This section determines the biaxial strain in the (111) plane that brings the volume per atom of Mo (bcc) to 15.54 Å³, to within 0.02 Å³, using spline MEAM as implemented in LAMMPS 22 Jul 2025. Calculations are available only at the settings -2.25, -1.5, -0.75 and 0 %.

The search begins at 0 %, where the result is 15.89 Å³. It is established that stretching a crystal usually gives it more volume. Since the value so far is too high, the search moved to -1.5 %, where the calculation gave 15.65 Å³. A straight line through the last two runs reaches the target at about -2.19 %. The nearest available setting is -2.25 %, which gives 15.55 Å³. This meets the target of 15.54 Å³ within the tolerance, and the search concludes after three runs.